Finding the pressure that gives CuAg2Sn (Pmn2_1) the desired mean nearest-neighbour distance

The search described below seeks the pressure at which CuAg2Sn (Pmn2_1) has a mean nearest-neighbour distance of 2.7564 Å, within 0.0060 Å, with every run done with SevenNet-0 in SevenNet. Runs are available at 0, 5, 10, 15 and 20 GPa and at no other settings, which means the setting in question can only be one of these.

At 0 GPa, the first value obtained is 2.8550 Å. It is known that pressure usually brings the atoms closer together. With the current value too high, this pointed the search toward 5 GPa, and the run there gave 2.8148 Å. From a straight line through the last two runs, the target should be reached at about 12.3 GPa. The next run is therefore made at 10 GPa, the nearest setting available, and gives 2.7835 Å. Drawing a straight line through the two most recent points puts the target at roughly 14.3 GPa, and the run at 15 GPa, the nearest available setting, yields 2.7583 Å. This lies within the tolerance, so the search ends here after four runs.